Adjusting share of Ag replaced by Na to reach a target formation energy in Ag2GeS3 (Cmc2_1)

This section reports on a search for the share of Ag replaced by Na at which Ag2GeS3 (Cmc2_1) attains a formation energy of -0.544 eV/atom, with a tolerance of 0.030 eV/atom. All runs use MACE-MPA-0 in MACE. The runs are restricted to 0, 25, 50, 75 and 100 %, and no other settings are available.

The initial run was made at 25 % and produced -0.379 eV/atom. As the value is too high and the direction of the dependence is not yet known, a second run followed at 75 %, with the result -0.683 eV/atom. On a straight-line estimate through the last two results, the target lies at about 52 %. The next run was therefore made at 50 %, the nearest possible setting, and gave -0.533 eV/atom. The result is within the tolerance, so no further runs are required.